Which of 9 films with (11-20) faces that contain phosphorus has a work function of 4.202 eV, within 0.070 eV? Calculations with PBEsol in VASP 6.6.1 answer this, one candidate at a time.

Earlier calculations provide the mean nearest-neighbour distance for every candidate, as collected below.

```
candidate          crystal structure    film  mean nearest-neighbour distance (Å)
LuYPCl(11-20)                    R3m   3.9 Å                                2.587
EuZn2AsP(11-20)                 P3m1   8.2 Å                                2.500
Al2PN(11-20)                    R-3m   4.7 Å                                2.083
HgP2(11-20)                 P6_3/mmc   8.2 Å                                2.390
CaMn2P2(11-20)                 P-3m1   7.5 Å                                2.346
LiCrPBr(11-20)                  P3m1   3.5 Å                                2.387
Al4GaSb3P2(11-20)                R3m   6.2 Å                                2.500
GaSbP6(11-20)                    R3m  10.9 Å                                2.292
B2PN(11-20)                      R3m   4.4 Å                                1.610
```

Earlier results for films with (11-20) faces that contain phosphorus show that those with a larger mean nearest-neighbour distance mostly have a smaller work function. This guides the choice among the candidates.

1. Taking CaMn2P2(11-20) as the first candidate, we obtain a work function of 3.719 eV.
2. This is too low, so a crystal with a smaller mean nearest-neighbour distance comes next: Al2PN(11-20), whose mean nearest-neighbour distance is 2.083 Å. It gives 4.820 eV.
3. A linear estimate through the last two points gives a mean nearest-neighbour distance of about 2.231 Å for the target. The remaining candidate closest to this is GaSbP6(11-20), with 2.292 Å, and the calculation gives 4.707 eV.

The search ends after three runs without a crystal that meets the requirement. Both the values obtained and the guiding rule indicate that a mean nearest-neighbour distance between 2.292 Å and 2.346 Å would be needed, yet no untried candidate has a mean nearest-neighbour distance in that range. Of the crystals examined, CaMn2P2(11-20) came nearest, with 3.719 eV.